Among 10 crystals that contain oxygen, one is sought whose longitudinal speed of sound equals 4.7 km/s within 0.1 km/s. Each candidate is calculated in turn with MACE-MPA-0 in MACE. The mean atomic mass of each candidate is already known and is listed in the table below.

```
candidate   structure  mean atomic mass (u)
AlGa6InO12         P1                    38
AlIn2RuO6         R-3                    45
AgAu3Bi4O8       Imm2                   104
ScIn3O6           R-3                    49
BaSrHf2O6       Fm-3m                    68
MgNb2O6          Cmmm                    34
Ca3ZnO4          R-3m                    31
NaLiAg2O2        C2/c                    46
Y2CuAgO4        P-3m1                    52
CdIrO3           Cmcm                    71
```

Earlier results for crystals that contain oxygen show that those with a higher mean atomic mass mostly have a lower longitudinal speed of sound. This guides the choice of candidates. The calculation for AgAu3Bi4O8, the first candidate, gives 2.8 km/s. This is too low, so the next candidate should have a lower mean atomic mass: CdIrO3, with 71 u. It gives 4.4 km/s. Drawing a straight line through the two most recent results points to a mean atomic mass near 65 u. Among the crystals left, BaSrHf2O6, at 68 u, is nearest, and its result is 6.2 km/s. The interval from 68 u to 71 u is where, according to the results and the guiding rule, the mean atomic mass of the wanted crystal should lie. None of the candidates not yet computed falls inside it, and the search therefore ended without a result. Its closest approach was CdIrO3, at 4.4 km/s.